# Adjusting the biaxial strain in the (0001) plane to reach a set volume per atom in Si3Sn2Pb3 (R3m)

We sought the biaxial strain in the (0001) plane at which the volume per atom of Si3Sn2Pb3 (R3m) reaches 32.2 Å³ to within 0.1 Å³, using PBE calculations in VASP 6.6.1. Runs are available at -2, -1, 0, +1 and +2 % and at no other settings.

The first calculation, at 0 %, gave 32.4 Å³. The next setting, -2 %, was selected on physical grounds: the value so far was too high, and stretching a crystal usually gives it more volume. This run gave 31.5 Å³.

Since the target falls between the values obtained at -2 % and 0 %, we chose -1 %, which lies between them, and obtained 31.9 Å³. No setting met the tolerance. The target of 32.2 Å³ lies between the results for -1 % and 0 %, which are neighbouring settings, but neither result is close enough. The nearer of the two is 0 %, with 32.4 Å³, and linear interpolation between them places the target at about -0.4 %.